Setting the volume per atom of SbSeI (Pnma) through the share of Se replaced by S

Take SbSeI (Pnma). We change its share of Se replaced by S until the volume per atom is 31.9 Å³, within 0.1 Å³. The calculations are PET-MAD-S 1.6+D3(BJ), done in UPET. The catch is that runs exist for 0, 25, 50, 75 and 100 % and for nothing in between.

The first run is at 25 %. It gives 31.5 Å³. The result is too low. We need a second point to see the trend. At 75 % we get 30.5 Å³. The last two runs define a straight line. That line reaches the target around 5 %. So we go to 0 %, which gives 31.9 Å³. This meets the target 31.9 Å³ within the tolerance. No more runs are needed.

Here are all the runs from above, in the order they were made.

| share replaced (%) | volume per atom (Å³) |
|---|---|
| 25 | 31.5 |
| 75 | 30.5 |
| 0 | 31.9 |